Using PET-MAD-S 1.6 in UPET 0.3.1, I look for the shear strain between [11-20] and [0001] at which TaWC2 (R-3m) reaches a mean nearest-neighbour distance of 2.1704 Å, within 0.0020 Å. I can run calculations only at the following settings: 0, +1.12, +2.25 and +3.38 %.

The first run, at 0 %, gives 2.2008 Å. My first run used the setting at one end of the range, and its result came out too high. That leaves only settings on one side, so I ran +1.12 % next, which gives 2.1906 Å. Fitting a straight line to the last two runs, I expect the target near +3.3 %. The run at +3.38 %, the nearest option, gives 2.1702 Å. This meets the target within the tolerance, which ends the search after three runs.